# Screening crystals that contain scandium for a specified formation energy

This section searches 11 crystals that contain scandium for a formation energy of -0.91 eV/atom, with a tolerance of 0.07 eV/atom. We compute the formation energy of one candidate after another with r2SCAN in the unnamed code.

Earlier calculations give the volume per atom of each candidate, as the following table lists.

```
candidate	structure	volume per atom (Å³)
ScGeBiTe2S2	Pmm2	29.26
YScGa2O6	R3	11.24
Sc3Ga4InO12	C2/m	11.12
ScCuSe2	I-42d	24.21
Y2ScGaN4	Pm	15.28
Sc2Al2As3N	I4/mmm	17.52
Sc6Al2CN	Fm-3m	17.64
YSc2Al2InN6	P1	13.47
ScTiN2	R-3m	10.30
LaSc2N3	P-3m1	13.55
Sc6O	P-31m	20.99
```

The choice of candidates draws on earlier results for crystals that contain scandium: within this group, a higher formation energy mostly accompanies a larger volume per atom.

The search starts with ScTiN2. Its formation energy is -2.08 eV/atom. Since the result falls short of the target, the next candidate has a larger volume per atom. We take Sc6O (20.99 Å³) and find -0.91 eV/atom. This is the crystal the search looks for, and the search ends after two runs.